Calculations with r2SCAN in VASP determine the biaxial strain in the (010) plane at which the volume per atom of Ti4AlSi3 (Pm) comes to 14.973 Å³, within 0.020 Å³. Runs are available only at -2.4, -1.6, -0.8 and 0 %.

The run at -0.8 % comes first and gives 15.118 Å³. It is known that stretching a crystal usually gives it more volume. The value so far being too high, -1.6 % was chosen next and gave 14.964 Å³. This is within the tolerance. The search ends after two runs.